It was to be found at which biaxial strain in the (010) plane the density of WMoSi4 (Cmme) comes to 8.077 g/cm³, within 0.010 g/cm³. For this, calculations were run with CHGNet 0.3.0 in the chgnet package. Only -2, -1, 0, +1 and +2 % are available as settings for these runs.

At +2 %, the first run gave 7.795 g/cm³. Because the result so far was too low and stretching a crystal usually lowers its density, +1 % was chosen next. It gave 7.886 g/cm³. The last two runs, joined by a straight line, reach the target at about -1.1 %. The run at -1 %, the nearest available setting, gave 8.018 g/cm³. From a straight line through the last two runs, the target is expected at about -1.9 %. The closest available setting is -2 %, and it gave 8.077 g/cm³. With this result the target of 8.077 g/cm³ is reached within the tolerance, and the search was ended after four runs.

Below, each of the runs is listed in the order in which it was done.

```
strain (%),density (g/cm³)
2,7.795
1,7.886
-1,8.018
-2,8.077
```